The aim is to find, among 13 films with (110) faces that contain germanium, one with a work function of 4.711 eV, within 0.030 eV. Candidates are calculated one after another with PBEsol in GPAW 26.7.0. Earlier calculations give the mean nearest-neighbour distance for each candidate, as listed below.

\begin{tabular}{lrrr}
\hline
candidate & crystal structure & film & mean nearest-neighbour distance (Å) \\
\hline
AlCoIrGe(110) & – & 8 Å, Ge at the surface & 2.50 \\
NbWGe4(110) & C2/m & 9.3 Å & 2.64 \\
CoPtSiGe(110) & P4mm & 4.6 Å & 2.33 \\
VWGe4(110) & C2/m & 6.1 Å & 2.57 \\
NiGe(110) & Pnma & 8.7 Å & 2.29 \\
ScVGe4(110) & F222 & 8.7 Å & 2.55 \\
WMoSi3Ge(110) & P4mm & 9.1 Å & 2.54 \\
PtGe2(110) & Pnnm & 12.7 Å & 2.50 \\
BaGe5(110) & Imma & 8.4 Å & 2.68 \\
Ni2SiGe(110) & Pmm2 & 4.5 Å & 2.33 \\
VWSi2Ge2(110) & P4/mmm & 6.8 Å & 2.53 \\
Co2NiGe(110) & Heusler & 5.9 Å & 2.39 \\
Mn3Ge(110) & Fm-3m & 8.0 Å & 2.42 \\
\hline
\end{tabular}

Among films with (110) faces that contain germanium, a larger mean nearest-neighbour distance mostly goes with a smaller work function, according to earlier results. The search uses this as a guide.

1. The first candidate is CoPtSiGe(110). Its work function comes out as 5.045 eV.
2. The result is above the target. A crystal with a larger mean nearest-neighbour distance is next, Mn3Ge(110) at 2.42 Å, and it gives 4.685 eV.

With 4.685 eV, Mn3Ge(110) meets the target. In total, two runs were made.